At which share of Si replaced by Ge does the density of ZrPtSi2 (Pmma) reach 10.43 g/cm³, within 0.08 g/cm³? Calculations with LDA in VASP answer this. Calculations are available only at 0, 25, 50, 75 and 100 %.

Starting at 0 %, the value is 8.96 g/cm³. Too low at the end of the range: the first run leaves only one side to search. Running 50 % next gives 9.77 g/cm³. By a straight line through the last two points the target lies at about 91 %. The run at 100 %, nearest to it, gives 10.69 g/cm³. Through the last two results, a straight line meets the target at about 86 %, so the next run is at 75 %. It gives 10.28 g/cm³. No setting meets the target of 10.43 g/cm³. It lies between the results for 75 % and 100 %, and the closer of these is 75 % with 10.28 g/cm³. Linear interpolation places the target near 84 %.